Selection of a crystal by minimum direct gap from sheets that contain germanium

The aim is to find, among 16 sheets that contain germanium, one with a minimum direct gap of 1.677 eV, within 0.060 eV. Candidates are calculated one after the other with rev-vdW-DF2 in Quantum ESPRESSO. Previous calculations provide the following mean nearest-neighbour distance for the candidates.

```json
[
  {"candidate": "Ge4SeS3", "form": "single layer", "mean nearest-neighbour distance (Å)": 2.4526},
  {"candidate": "ZnGeCl6", "form": "2 layers", "mean nearest-neighbour distance (Å)": 2.3453},
  {"candidate": "Ge2PBr", "form": "single layer", "mean nearest-neighbour distance (Å)": 2.4972},
  {"candidate": "Ge2BiSbSe5", "form": "single layer", "mean nearest-neighbour distance (Å)": 2.8239},
  {"candidate": "GeI2", "form": "4 layers", "mean nearest-neighbour distance (Å)": 3.0175},
  {"candidate": "GeBi2Te4", "form": "parallel, Te over a deeper Te", "mean nearest-neighbour distance (Å)": 3.0415},
  {"candidate": "ScGeBiTe4", "form": "single layer", "mean nearest-neighbour distance (Å)": 2.9574},
  {"candidate": "Ge2TeSe", "form": "2 layers", "mean nearest-neighbour distance (Å)": 2.6832},
  {"candidate": "GeBiSbS4", "form": "single layer", "mean nearest-neighbour distance (Å)": 2.7104},
  {"candidate": "GeSe", "form": "parallel, Ge over Ge", "mean nearest-neighbour distance (Å)": 2.5520},
  {"candidate": "Ge2IN", "form": "2 layers", "mean nearest-neighbour distance (Å)": 2.1894},
  {"candidate": "TlGeF3", "form": "2 layers", "mean nearest-neighbour distance (Å)": 2.0684},
  {"candidate": "Sc2Ge2Se5", "form": "2 layers", "mean nearest-neighbour distance (Å)": 2.7176},
  {"candidate": "AlGe2SbS5", "form": "single layer", "mean nearest-neighbour distance (Å)": 2.5997},
  {"candidate": "GeP", "form": "single layer", "mean nearest-neighbour distance (Å)": 2.3578},
  {"candidate": "GePbPBr", "form": "single layer", "mean nearest-neighbour distance (Å)": 2.6417}
]
```

Earlier results for sheets that contain germanium show that those with a larger mean nearest-neighbour distance mostly have a smaller minimum direct gap. This guides the choice of candidates.

The first candidate is Ge2TeSe. Its minimum direct gap comes out as 0.820 eV. This is too low, so the next candidate has a smaller mean nearest-neighbour distance: GeP, with 2.3578 Å. It gives 1.707 eV. With this result inside the tolerance, the crystal is identified and the search is complete after two runs.